# Search for the share of Al replaced by In at which AlP (zinc blende) reaches a set shear modulus

I want to find the share of Al replaced by In at which AlP (zinc blende) has a shear modulus of 38 GPa, within 1 GPa. For this, I run WC calculations in SIESTA. My calculations are restricted to the settings 0, 25, 50, 75 and 100 %, so I cannot evaluate any value in between.

I begin with a run at 0 % and obtain 45 GPa. I began at the extreme setting of the range. That result was above the target, which leaves only the settings on one side. With 25 % I get 41 GPa. The linear estimate from the last two runs is about 44 %. The closest setting is 50 %. It gives 38 GPa. This is within the tolerance, so I stop here.

The table below lists all runs described above, in the order in which I made them.

```json
[
  {"share replaced (%)": 0, "shear modulus (GPa)": 45},
  {"share replaced (%)": 25, "shear modulus (GPa)": 41},
  {"share replaced (%)": 50, "shear modulus (GPa)": 38}
]
```